**Identifying which of the films with (001) faces that contain silicon meets a set work function**

Calculations with LDA in VASP were run on one candidate at a time to find which of 13 films with (001) faces that contain silicon had a work function of 4.78 eV, within 0.03 eV. Values of mean nearest-neighbour distance for each candidate, taken from earlier calculations, were as follows.

```
candidate      crystal structure                     film  mean nearest-neighbour distance (Å)
MoSi2(001)                     –   8 Å, Si at the surface                                2.514
W3Si4Ge2(001)               C2/m                   13.7 Å                                2.548
TiTaSi4(001)                   –   8 Å, Ta at the surface                                2.533
MnSi(001)                  P2_13                    4.4 Å                                2.312
AlMoSi(001)                    –   8 Å, Al at the surface                                2.574
Ni2SiGe(001)                P2_1                    9.1 Å                                2.272
NiSi(001)                   Pnma                    5.5 Å                                2.210
Co2NiSi6(001)               Immm                   11.2 Å                                2.280
PdSi(001)                   Pnma                   12.1 Å                                2.406
TiSi2(001)                     –   8 Å, Ti at the surface                                2.495
Ti2Al3Si(001)                  –  12 Å, Si at the surface                                2.694
WSi2(001)                 I4/mmm                    3.9 Å                                2.503
MoSiGe(001)                    –   8 Å, Ge at the surface                                2.587
```

Among films with (001) faces that contain silicon, a larger mean nearest-neighbour distance had mostly gone with a smaller work function in earlier results, and the choice was guided by this.

MoSiGe(001) was calculated first and gave 4.66 eV.

To bring the value up toward the target, W3Si4Ge2(001) was taken next for its smaller mean nearest-neighbour distance of 2.548 Å. The result was 4.60 eV.

W3Si4Ge2(001) went against the expected trend, moving the result away from the target. Since mean nearest-neighbour distance did not account for this alone, the search continued. To bring the value up toward the target, WSi2(001) was taken next for its smaller mean nearest-neighbour distance of 2.503 Å. The result was 4.64 eV.

A straight line through the last two results gave about 2.345 Å for the mean nearest-neighbour distance at the target. The candidate left closest to this was MnSi(001), at 2.312 Å, and it gave 4.66 eV.

The value was too low. The search moved to a smaller mean nearest-neighbour distance with Ni2SiGe(001) (2.272 Å), which gave 4.80 eV.

This crystal was within the tolerance of the target, and the search ended after five runs.